This search goes through 13 crystals of space group I-42m to find one whose volume per atom is 20.4 Å³, within 0.6 Å³. Candidates are run one at a time with PBE in GPAW 26.7.0.

Each candidate's mean atomic mass is known in advance. The values are:

\begin{tabular}{lr}
\hline
candidate & mean atomic mass (u) \\
\hline
HfAu4S4 & 122 \\
ZrHf2TiO8 & 52 \\
KScTi2O6 & 28 \\
Ga3InTe4 & 104 \\
CrCu2SnS4 & 53 \\
ZrAu4S4 & 112 \\
CdCu2SnSe4 & 84 \\
YTiAl2O6 & 29 \\
TiAu4S4 & 107 \\
Ag3AsSe4 & 89 \\
Cs3NbO8 & 52 \\
K3NbO8 & 28 \\
Si7Sn & 39 \\
\hline
\end{tabular}

For crystals of space group I-42m, earlier results suggest that the volume per atom is mostly larger when the mean atomic mass is higher. The choice of candidates follows this trend.

1. The search begins with Ga3InTe4, whose volume per atom is 29.7 Å³.
2. The result is above the target. We move to a crystal with a lower mean atomic mass, Cs3NbO8 at 52 u, and obtain 20.1 Å³.

Its result is within the tolerance, so the search stops here with this crystal as the answer.